The question was at which biaxial strain in the (010) plane the volume per atom of WMoSi2Ge2 (Cm) would reach 14.32 Å³, within 0.04 Å³, and we answered it with PET-OMAD-S calculations in UPET. Only the settings -1.2, 0, +1.2 and +2.4 % are admissible for the calculations.

At 0 %, the starting point, the calculation gave 14.08 Å³. At this point the value was too low. We knew that stretching a crystal usually gives it more volume, so we moved to +1.2 %, which gave 14.32 Å³. That fell inside the tolerance, and we were done after two runs.